Which of 10 crystals of space group P4/mmm has a shear modulus of 83.96 GPa, within 3.00 GPa? The shear modulus is calculated with SevenNet-0 in SevenNet 0.13.0 for one candidate at a time. Values of the formation energy for all candidates are available from earlier calculations and appear below.

| candidate | formation energy (eV/atom) |
|---|---|
| TiNbN2 | -1.3552 |
| LiInO | -1.1452 |
| Sr2HfRuO6 | -2.5748 |
| K2TaNbO6 | -2.5855 |
| KHf2BiO6 | -2.6672 |
| Sr2ScTaO6 | -3.1864 |
| CaSnSO2 | -1.5574 |
| KGeI2Br | -0.9898 |
| Zr2SnPbO6 | -2.3549 |
| Ba2ZrHfO6 | -3.3451 |

Since earlier results for crystals of space group P4/mmm show a higher formation energy mostly going with a lower shear modulus, the candidates are chosen accordingly.

Calculated first, Zr2SnPbO6 gives 64.82 GPa. That is too low, so a crystal with a lower formation energy comes next: KHf2BiO6, whose formation energy is -2.6672 eV/atom. It gives 78.17 GPa. The value falls short, so the choice falls on a lower formation energy: Sr2ScTaO6 (-3.1864 eV/atom) yields 82.39 GPa. Since this is within the tolerance of the target value, this crystal is the one that was looked for, found after three runs.